For CrMoS4 (P-6m2), the biaxial strain in the (0001) plane giving a volume per atom of 16.50 Å³ within 0.04 Å³ is sought by calculation (LDA, SIESTA). Runs can be set up at -1.2, 0, +1.2 and +2.4 %. Intermediate settings are not possible.

First run at 0 %: 15.93 Å³. Current value: too low. Since stretching a crystal usually gives it more volume, the next setting is +2.4 %. Result: 16.50 Å³. That meets the target 16.50 Å³ within tolerance. Search stopped after two runs.